## Target electron affinity in sheets that contain selenium

Goal: find one of 14 sheets that contain selenium with an electron affinity of 3.127 eV, within 0.070 eV. Candidates are calculated one by one with r2SCAN in the unnamed plane-wave code. Earlier calculations provide the band gap for all candidates, as listed here.

```
candidate     band gap (eV)
Zr2SeS3                 1.2
Sc6Te4Se4S              0.8
ScInSe3                 0.6
MoSe2                   1.5
HfSe3                   0.8
SiSe2                   3.1
Bi2Sb2Te4SeS            1.0
InSe                    2.0
AlGaIn2Se4              1.8
Bi2Se3                  1.5
PtSnSe2S2               1.0
Bi5SbTe2Se7             1.0
GaIn3Te2SeS             1.7
GaSe                    2.5
```

Earlier results for sheets that contain selenium show that those with a larger band gap mostly have a smaller electron affinity. This guides the choice. First candidate: Sc6Te4Se4S. Result: 4.960 eV. This is too high. So a crystal with a larger band gap is next: InSe, with 2.0 eV. It gives 4.265 eV. Above the target, so we move to a larger band gap. SiSe2 has 3.1 eV and gives 3.111 eV. The search is complete. This is the crystal it was looking for.